### Tuning the minimum direct gap of MgZn3Se4 (P3m1) by biaxial strain in the (0001) plane

The biaxial strain in the (0001) plane that brings the minimum direct gap of MgZn3Se4 (P3m1) to 1.194 eV ± 0.030 eV is sought, using PBE in VASP 6.6.1. Runs are possible only at 0, +1.5, +3 and +4.5 %.

Run 1 is at 0 %: 1.339 eV. The first run already used a setting at the end of the range, and its value came out too high. That leaves only the settings on one side of it, so the next run uses +3 %. It gives 1.107 eV. The last two runs, joined by a straight line, meet the target at roughly +1.9 %. The next run is at +1.5 %: 1.259 eV. Look at +1.5 % and +3 %. No other setting lies between them. The target of 1.194 eV falls between their results. But both results miss the tolerance. So the search ends with +1.5 % as the closest, at 1.259 eV. Drawing a straight line between the two results gives about +2.1 %.